Dependence of the volume per atom of Ge (Pm-3n) on pressure

This search determines the pressure that brings the volume per atom of Ge (Pm-3n) to 19.66 Å³ (tolerance 0.05 Å³). Each run is a PBE calculation in the unnamed code. Runs are available only at -2, -1, 0, 0.3, 0.7, 3, 5 and 10 GPa.

The first run, at 0 GPa, gives 19.87 Å³. The current value is too high, and pressure lowers the volume per atom. This points to 0.3 GPa as the next setting. It gives 19.77 Å³. From the last two runs, a straight line places the target at roughly 0.63 GPa, so the nearest available setting, 0.7 GPa, is run next and gives 19.65 Å³. This is within the tolerance, and the search ends.

The runs described above are summarized below in chronological order.

```
pressure (GPa)  volume per atom (Å³)
0                              19.87
0.3                            19.77
0.7                            19.65
```